Our target is a density of 6.454 g/cm³ for Zr3Ti3C2N4 (Pmm2), within 0.010 g/cm³. We vary the strain along [010] under uniaxial stress and calculate each setting with PET-OMAD-S in UPET. At present the workflow accepts just the settings -2.4, -1.2, 0, +1.2 and +2.4 %.

We start at 0 % and get 6.347 g/cm³.

The last run leaves the value too low. It is known that stretching a crystal usually lowers its density. Accordingly, the next run takes -2.4 %, giving 6.447 g/cm³.

This lies within the tolerance, and the search closes after two runs.